This part searches for a value of the biaxial strain in the (0001) plane that brings the mean nearest-neighbour distance of CrNi3 (R-3m) to 2.432 Å. Results within 0.005 Å count as a match. The method is PBE, and the program is Quantum ESPRESSO 7.5. Results can be computed for -3.6, -2.4, -1.2 and 0 %, but not for any other setting.

The search begins at 0 %. Here the result is 2.490 Å.

So far the result is too high. Since stretching a crystal usually moves its atoms apart, the next setting should be -1.2 %. The run with -1.2 % gives 2.460 Å.

The last two runs define a straight line. This line reaches the target at roughly -2.3 %. The run at the nearest setting, -2.4 %, gives 2.430 Å.

This meets the target of 2.432 Å. The answer is -2.4 %, with 2.430 Å. It took three runs in total.

The following table gives each run in the order of calculation.

```
strain (%)  mean nearest-neighbour distance (Å)
0                                         2.490
-1.2                                      2.460
-2.4                                      2.430
```